Target band gap of CO2 (rutile) and the corresponding pressure

Calculations with GLLB-SC in GPAW were used to find the pressure at which CO2 (rutile) attains a band gap of 10.08 eV, within 0.05 eV. The geometries were taken from an earlier relaxation with r2SCAN+rVV10. Results can be obtained at 0, 2, 4 and 6 GPa, and at no other settings.

Initially, a value of 11.10 eV was obtained at 0 GPa. Since the first run, at the outermost setting, gave too high a value, only one direction was left open. Accordingly, 2 GPa was examined next, and 10.67 eV was obtained.

A linear estimate from the last two runs places the target near 4.7 GPa. The run was made at 4 GPa, the closest setting available, and gave 10.34 eV. According to a straight line through the two latest results, the target lies at about 5.6 GPa. At 6 GPa, the nearest possible setting, 10.07 eV was obtained. The value agrees with the target of 10.08 eV within the tolerance, and the search was therefore stopped after four runs.